### The mean nearest-neighbour distance of crystals that contain aluminium: locating a match

Among 11 crystals that contain aluminium, which one has a mean nearest-neighbour distance of 2.743 Å (within 0.030 Å)? We compute candidates singly with SevenNet-l3i5 in SevenNet 0.13.0. Each candidate comes with a known mean atomic mass, listed below.

| candidate | structure | mean atomic mass (u) |
|---|---|---|
| LaAlSe3 | P6_3/mmc | 81 |
| MgAl4CdO8 | F-43m | 27 |
| AlRh | CsCl type | 65 |
| Sc2TiAlO6 | Fm-3m | 26 |
| AlMoB | Cmcm | 45 |
| Al6NiRh3IrRu | Fmmm | 69 |
| Al6Ni5Cu | Cmmm | 43 |
| Al3RhRu2 | P-3m1 | 64 |
| AlTlCdTe4 | I-4 | 122 |
| Al3Co2Cu3 | P-6m2 | 49 |
| GaAlN2 | Pmn2_1 | 31 |

For crystals that contain aluminium, earlier results link a higher mean atomic mass mostly to a larger mean nearest-neighbour distance. We pick candidates with this in mind.

The first candidate is AlRh, and its mean nearest-neighbour distance comes out as 2.603 Å. Too low, so we turn to a higher mean atomic mass and pick LaAlSe3 (81 u). The result is 2.614 Å. The result falls short of the target. Next comes AlTlCdTe4, whose mean atomic mass is higher at 122 u, and it yields 2.736 Å. With 2.736 Å, AlTlCdTe4 answers the question after three runs.